# Finding the share of Ni replaced by Co at which AlNi (CsCl type) reached a chosen lattice parameter a

The question was at which share of Ni replaced by Co AlNi (CsCl type) would have a lattice parameter a of 2.824 Å, to within 0.002 Å. Calculations with PBEsol in VASP were used to answer it. Calculations could be done only for the settings 0, 25, 50, 75 and 100 %, and no values between or beyond these were available.

The search began at 25 %, with a result of 2.855 Å. The value was above the target. Since one run could not show the direction, a second run was made at 75 %, which gave 2.835 Å. The change went the right way but fell short of the target, so I went further, to 100 %. It gave 2.823 Å. This met the target of 2.824 Å within the tolerance, so the search was complete.